Goal: find the biaxial strain in the (0001) plane at which the volume per atom of Zn2GeSnO6 (R3) equals 10.60 Å³ to within 0.03 Å³. Method: rigid-ion Morse calculations in LAMMPS. For this question, the set of allowed settings is fixed: -2.4, -1.2, 0, +1.2 and +2.4 %.

Run 1 is at +2.4 % and gives 10.80 Å³. The next run uses +1.2 % and gives 10.62 Å³. This choice follows from two facts: the value so far is too high, and stretching a crystal usually gives it more volume. The result meets the target of 10.60 Å³ within the tolerance. The search stops here.